This section looks for the biaxial strain in the (001) plane at which the mean nearest-neighbour distance of GaHO2 (Pmn2_1) comes to 1.3927 Å (to within 0.0010 Å). The calculations use r2SCAN in the unnamed plane-wave code. Calculations can be run only at the following settings: -1, 0, +1 and +2 %.

Starting at 0 %, we obtain 1.3814 Å. As things stand the result is too low. We know that stretching a crystal usually moves its atoms apart, and this points towards +2 %. That setting gives 1.3967 Å. The target lies between the results at 0 % and at +2 %, so the next run is at +1 %, between the two. It gives 1.3897 Å. Since +1 % and +2 % are adjacent settings whose results lie on opposite sides of 1.3927 Å, and neither is close enough, no setting satisfies the tolerance. The best available is +1 %, which gives 1.3897 Å. Linear interpolation suggests the target would lie at about +1.4 %.